Which of the films that contain aluminium has the wanted work function

We look for a crystal with a work function of 4.3 eV, allowing 0.1 eV. There are 12 candidates, all films that contain aluminium. The calculations use PBEsol in GPAW 26.7.0, one candidate at a time.

Earlier calculations give the mean nearest-neighbour distance of each candidate. The table lists them.

<table>
<tr><th>candidate</th><th>crystal structure</th><th>film</th><th>mean nearest-neighbour distance (Å)</th></tr>
<tr><td>Al2Cd(100)</td><td>–</td><td>7 Å, Cd at the surface</td><td>2.77</td></tr>
<tr><td>BeAlB(110)</td><td>half-Heusler</td><td>8.7 Å</td><td>2.11</td></tr>
<tr><td>AlAgAu(11-20)</td><td>R3m</td><td>7.4 Å</td><td>2.59</td></tr>
<tr><td>ZnAl4Ni(100)</td><td>I422</td><td>15.1 Å</td><td>2.46</td></tr>
<tr><td>MnAl(110)</td><td>P4/mmm</td><td>11.6 Å</td><td>2.56</td></tr>
<tr><td>Al4Ga(001)</td><td>–</td><td>12 Å, Al at the surface</td><td>2.74</td></tr>
<tr><td>Zr3Nb3Al2(0001)</td><td>–</td><td>10 Å, Nb at the surface</td><td>2.80</td></tr>
<tr><td>AlB2(11-20)</td><td>P6/mmm</td><td>9.0 Å</td><td>1.91</td></tr>
<tr><td>Ba2Ca3Al5Si5(11-20)</td><td>–</td><td>10 Å, Ba at the surface</td><td>2.67</td></tr>
<tr><td>LiAlSi(001)</td><td>P4/nmm</td><td>6.6 Å</td><td>2.67</td></tr>
<tr><td>AlRu(110)</td><td>CsCl type</td><td>10.5 Å</td><td>2.57</td></tr>
<tr><td>LuAl3(10-10)</td><td>P6_3/mmc</td><td>10.5 Å</td><td>2.82</td></tr>
</table>

We choose by mean nearest-neighbour distance. For films that contain aluminium, a larger mean nearest-neighbour distance has mostly gone with a smaller work function.

The calculation for LuAl3(10-10) comes first. It gives a work function of 3.6 eV. Too low. Next is ZnAl4Ni(100), whose mean nearest-neighbour distance is smaller (2.46 Å). The result is 4.3 eV. So this is the crystal we wanted. It meets 4.3 eV.